# Matching a wanted effective electron mass within crystals of three elements

Using PBE in Quantum ESPRESSO 7.5, we calculate the effective electron mass of 11 crystals of three elements one after the other until one of them comes within 0.01 mₑ of 0.55 mₑ.

For each candidate, the band gap from earlier calculations is listed here.

| candidate | structure | band gap (eV) |
|---|---|---|
| Li2PbO2 | C2/c | 2.4 |
| Zn7CdTe8 | R3m | 0.8 |
| Sc5AlN6 | P31m | 0.8 |
| BiAsO4 | Cmcm | 1.9 |
| K3AuO | Pm-3m | 0.6 |
| SnSiO4 | C222_1 | 3.0 |
| ScAl5N6 | R3 | 3.8 |
| Li2HfO3 | C2/c | 4.5 |
| K4H3Br | Pm-3m | 3.2 |
| ScInO3 | P3m1 | 2.1 |
| MgIn2O4 | spinel | 1.8 |

In crystals of three elements, as earlier results show, the effective electron mass is mostly larger when the band gap is larger. This served as our guide in the search. Our first candidate, Sc5AlN6, gives an effective electron mass of 0.48 mₑ. The last result falls short, so we go to MgIn2O4, where the band gap is larger (1.8 eV). The calculation gives 0.25 mₑ. MgIn2O4 did not behave as the rule of thumb predicts, so the band gap is not all that counts. The search continues from here. Since the value is too low, the next choice is K4H3Br, with a larger band gap of 3.2 eV. Its result is 0.55 mₑ. This is within the tolerance of the target value, so this crystal is the one we wanted and no further candidates need to be checked.